Among 13 crystals of space group Pm-3m, we look for one whose density is 2.7 g/cm³, allowing 0.4 g/cm³. Each candidate's density is calculated in turn using PBEsol in VASP 6.6.1. Each candidate's mean atomic mass is known already. These values are listed below.

| candidate | mean atomic mass (u) |
|---|---|
| Pb3PN | 133 |
| TaNb3B4 | 63 |
| LiNi3H4 | 23 |
| Y3TiN4 | 46 |
| Ca3SiO | 33 |
| Ba3GeTe4 | 124 |
| Ti3InN4 | 39 |
| Hf3VN4 | 80 |
| Au3IrN | 159 |
| CaPb3Se4 | 122 |
| Pt4SeS3 | 119 |
| K4IBr3 | 65 |
| Ge4Te3Se | 94 |

For crystals of space group Pm-3m, earlier results indicate that the mean atomic mass and the density mostly rise together, with a higher mean atomic mass going with a higher density. We let this guide the search.

We start with Hf3VN4 and obtain a density of 12.3 g/cm³.

The result is too high, so we pick Ca3SiO, which has a lower mean atomic mass of 33 u. Its calculation gives 2.7 g/cm³.

This is the crystal we were looking for, so the search ends here after two runs.